**A worked search: minimum direct gap across crystals that contain arsenic**

Our question: which of 10 crystals that contain arsenic has a minimum direct gap of 0.4 eV, within 0.1 eV? We calculate the minimum direct gap for one candidate at a time, with PBE in Quantum ESPRESSO. We already know the formation energy of every candidate from earlier calculations. Here they are.

```
candidate           formation energy (eV/atom)
SiAs2O7 (P6_3/m)                       −1.4513
Ga3In2As2P3 (Cm)                       −0.3150
Ga3AsP2 (Imm2)                         −0.3967
Cs3SbAsI9 (P3m1)                       −0.9972
Al3Ga2As2P3 (Imm2)                     −0.4933
Al2AsP (R3m)                           −0.5536
K4BeAsP (R3m)                          −0.4062
Al2Ga3As5 (R3m)                        −0.4027
Al4SbAs3 (P-43m)                       −0.3843
Al3GaAs3P (Cm)                         −0.4808
```

Here a rule from crystals that contain arsenic helps. As the formation energy goes up, the minimum direct gap mostly goes down in these crystals. We choose accordingly.

1. Candidate one is Al3GaAs3P, with a result of 1.4 eV.
2. Since the value exceeds the target, the next candidate should have a higher formation energy. This is Ga3In2As2P3, at −0.3150 eV/atom, which yields 0.5 eV.

We have found the crystal we were looking for. The search is over.